This search asks at which biaxial strain in the (010) plane Zr2HfTiO8 (C222) reaches a density of 5.42 g/cm³, within 0.01 g/cm³. VASP with PBEsol supplies the values. The available runs use -3, -1.5, 0, +1.5 and +3 %, and nothing lies in between.

At 0 %, the first calculation yields 5.55 g/cm³. At this point the value is too high. The next run uses +1.5 %, because stretching a crystal usually lowers its density, and it gives 5.49 g/cm³. A linear estimate from the last two runs puts the target near +3.3 %. We run the nearest available setting, +3 %, and obtain 5.43 g/cm³. That is close enough to the target of 5.42 g/cm³, and the search ends here.

All runs from the steps above appear in the table below, in the sequence in which they take place.

```
strain (%)  density (g/cm³)
0                      5.55
1.5                    5.49
3                      5.43
```